The task: find the strain along [1-100] under uniaxial stress at which WSi2 (P6_222) has a density of 9.97 g/cm³, give or take 0.01 g/cm³. Calculations with r2SCAN, run in GPAW, will answer it. You cannot pick any value you like here. Runs are possible at -1.6, -0.8, 0, +0.8 and +1.6 %, and at no other settings.

The first calculation, at 0 %, gives 9.91 g/cm³. So far the value is too low. Since stretching a crystal usually lowers its density, the next setting should lie on the side this points to, so we try -1.6 %. It gives 10.01 g/cm³. A straight line through the last two runs reaches the target at about -0.96 %. The nearest available setting is -0.8 %, which gives 9.96 g/cm³. We are now within the tolerance, which ends the search after three runs.